Adjustment of the biaxial strain in the (001) plane to reach a chosen band gap for PtSn2Se3S3 (Cm)

Target: a band gap of 1.02 eV for PtSn2Se3S3 (Cm), within 0.01 eV. The setting varied is biaxial strain in the (001) plane, and each run is carried out with r2SCAN+rVV10 in the unnamed plane-wave code. Calculations can be carried out only at 0, +0.8, +1.6 and +2.4 %, so any answer is restricted to these settings.

Starting at 0 % gives a value of 1.15 eV.

The first run used a setting at the end of the available range, and its result was too high. Only settings on one side therefore remain, and the next to try is +1.6 %, which gives 1.03 eV. This meets the target of 1.02 eV within the tolerance, which concludes the search.